Adjusting pressure to reach a target density for Sr3ZrTi2O9 (P4/mmm)

This section describes a search for the pressure at which the calculated density of Sr3ZrTi2O9 (P4/mmm) equals 5.22 g/cm³ within 0.01 g/cm³. All runs used PET-MAD-S 1.6 as implemented in UPET. Runs are available at 0, 2, 4 and 8 GPa and at no other settings.

The initial setting of 0 GPa results in 5.16 g/cm³.

Because pressure raises the density, a result that is too low points towards 2 GPa. The calculation at that setting gives 5.22 g/cm³.

This lies within the tolerance, and the search ends here.